**YMnCo (Imma): the biaxial strain in the (001) plane that gives a wanted maximum atomic spin moment**

Using VASP 6.6.1 and PBEsol, we sought the biaxial strain in the (001) plane at which the maximum atomic spin moment of YMnCo (Imma) comes to 2.291 μB, with a tolerance of 0.010 μB. No setting other than -2, -1, 0, +1 and +2 % can be run.

At 0 %, the starting value is 2.234 μB. Since the value is too low and one run leaves the direction open, we test +2 % and get 2.347 μB. A straight line through the last two runs reaches the target near +1.0 %. The nearest available setting, +1 %, gives 2.290 μB. The target, 2.291 μB, is met within tolerance, and the search ends.